The search runs over 12 crystals that contain titanium. The target mean nearest-neighbour distance is 2.17 Å, within 0.02 Å. One candidate at a time gets a PET-MAD-S 1.6+D3(BJ) calculation in UPET 0.3.1. Before any run, we have the mean atomic mass of each candidate. It is listed below.

\begin{tabular}{lr}
\hline
candidate & mean atomic mass (u) \\
\hline
ZrHfTi2Se8 (Pmm2) & 83.10 \\
SrCaTi2O6 (I-42m) & 31.94 \\
TiBr2Cl2 (P2) & 55.71 \\
TiPbSO2 (P4/mmm) & 63.83 \\
TiPtGe (half-Heusler) & 105.19 \\
Ba2Ti2N3F3 (P-4m2) & 46.94 \\
PbTiO3 (cubic perovskite) & 60.61 \\
TiPtS4 (P2/m) & 61.86 \\
Ti2Br3Cl5 (P1) & 51.27 \\
Ba2ZrTiO6 (P4/mmm) & 50.97 \\
TiSnS4 (P3m1) & 49.14 \\
Li2TiF6 (P4\_2/mnm) & 19.53 \\
\hline
\end{tabular}

Earlier results give us a hint for crystals that contain titanium. Those with a higher mean atomic mass mostly have a larger mean nearest-neighbour distance as well. We let this guide the choice. We calculate ZrHfTi2Se8 first and get 2.53 Å. The value is above the target. Next comes a crystal with a lower mean atomic mass: Ba2Ti2N3F3, at 46.94 u. Its result is 2.18 Å. That is close enough to the target. This crystal is the one, and it took two runs to find.